Target lattice parameter c of TiAl2CoNi2 (Amm2): scan over pressure

The question was at which pressure the lattice parameter c of TiAl2CoNi2 (Amm2) would come to 8.91 Å, with a tolerance of 0.01 Å. Calculations with r2SCAN in VASP were used to answer it. Runs were limited to 0, 4, 8 and 12 GPa, and the answer was sought among these settings only.

The first run, at 0 GPa, gave 9.01 Å. The next setting followed from physics: pressure usually shortens the lattice parameters. As the value was too high, we ran 4 GPa, which gave 8.91 Å. That result was close enough to 8.91 Å, so the search stopped after two runs.